# Screening crystals that contain phosphorus by band gap

Using HSE06 in the unnamed plane-wave code, I calculated the band gap for one candidate at a time, to find which of 13 crystals that contain phosphorus reaches 1.57 eV within 0.07 eV.

As a starting point, here are the formation energies of the candidates from earlier calculations.

| candidate | formation energy (eV/atom) |
|---|---|
| In2BAsP2 (Cm) | −0.103 |
| In6Bi2Sb3P (Cm) | −0.153 |
| Ga4InP5 (R3m) | −0.460 |
| ZnSnP2 (I-42d) | −0.264 |
| In6SbAsP4 (C222) | −0.295 |
| AlIn2AsP2 (Cm) | −0.452 |
| In4AsP3 (R3m) | −0.338 |
| Ga6SbAsP4 (C222) | −0.426 |
| In6Sb3As2P (Cm) | −0.254 |
| Al2AsP (P-3m1) | −0.374 |
| ZnSnSbP (Cc) | −0.167 |
| CuSiP2 (I-42d) | −0.100 |
| Al6SbAsP4 (C222) | −0.605 |

For crystals that contain phosphorus, earlier results indicate that the band gap is mostly smaller where the formation energy is higher. The choice of candidates followed this.

1. Starting with Al6SbAsP4, I obtained a band gap of 1.80 eV.
2. To bring the value down, the next crystal needed a higher formation energy. I took Ga4InP5, with −0.460 eV/atom, and the result was 2.01 eV.
3. The result for Ga4InP5 moved away from the target, against the rule of thumb, so the formation energy is evidently not all that counts. I continued the search nonetheless. As the value was too high, I moved to Al2AsP, whose formation energy of −0.374 eV/atom is higher. It gave 0.00 eV.
4. The last two results, taken on a straight line, point to a formation energy of about −0.441 eV/atom. With −0.452 eV/atom, AlIn2AsP2 comes nearest of the remaining candidates, and its result was 1.71 eV.
5. On a straight line through the two latest results, the target corresponds to a formation energy of about −0.446 eV/atom. Among the remaining crystals, Ga6SbAsP4 is closest at −0.426 eV/atom. It gave 1.52 eV.

This is the crystal sought. The search took five runs in total.